A Fermi velocity of 3.498 ×10⁵ m/s, within 0.006 ×10⁵ m/s, was sought for CoMo2 (fluorite) by varying the pressure. All runs were performed with AM05 in VASP 6.6.1. Results can be obtained at 0, 1.5, 3, 4.5 and 6 GPa, and at no other settings.

A first run was made at 4.5 GPa and gave 3.469 ×10⁵ m/s. As the value was too low and the direction of change was not yet known, a second run was made at 1.5 GPa. It gave 3.407 ×10⁵ m/s. By a linear estimate, the target is reached at about 5.9 GPa. The run at the nearest setting, 6 GPa, yielded 3.499 ×10⁵ m/s. As this falls within the tolerance, no further settings were examined.